At what biaxial strain in the (001) plane does the strain normal to the plane of Ti6CN5 (C2/m) come to 1.30 %, within 0.30 %? I answered this with GFN1-xTB calculations in tblite 0.8.0. The calculations were limited to the settings -3, -1.5, +1.5 and +3 %. Any answer therefore refers to one of these values rather than to a point in between.

I started at +3 %, which gives -2.44 %. It is known that a crystal that is stretched in a plane usually gets thinner across it. As the result up to this point was too low, this pointed towards +1.5 %, which gave -1.27 %. The last two runs, joined by a straight line, point to about -1.8 %. At -1.5 %, the closest setting to that, the value is 1.44 %. This is close enough to 1.30 % to meet the tolerance, and so the search ended.